Tuning the mean nearest-neighbour distance of Sr2ZrSnO6 (P4/mmm) by pressure

At what pressure does Sr2ZrSnO6 (P4/mmm) have a mean nearest-neighbour distance of 2.2009 Å, to within 0.0030 Å? I find out with calculations in the chgnet package, using CHGNet 0.3.0+D3(BJ). I can only run calculations at the following settings: 0, 3, 6, 9 and 12 GPa.

The run at 0 GPa comes first and gives 2.2291 Å.

So far the result is too high. It is known that pressure usually brings the atoms closer together. This points me to 3 GPa, and that run gives 2.2155 Å.

A linear estimate from the last two runs puts the target near 6.2 GPa. I run at 6 GPa, the closest available setting, and get 2.2022 Å.

So 6 GPa is the answer, with 2.2022 Å, reached in three runs.